The task was to find the strain along [100] under uniaxial stress that brought the band gap of HfMoO5 (Pm) to 0.19 eV, within 0.03 eV. Calculations were done with PBE in CP2K. Only the settings -4.5, -3, -1.5 and 0 % were accessible to the calculations.

At −4.5 %, the first result was 0.00 eV. Because the first run, at an extreme setting, already gave a value that was too low, the search could only move in one direction. −1.5 % came next and gave 0.37 eV.

From a straight line through the last two points, the target lay at about −3.0 %. The run at −3 %, the nearest setting, gave 0.21 eV. The value was within the tolerance, which ended the search.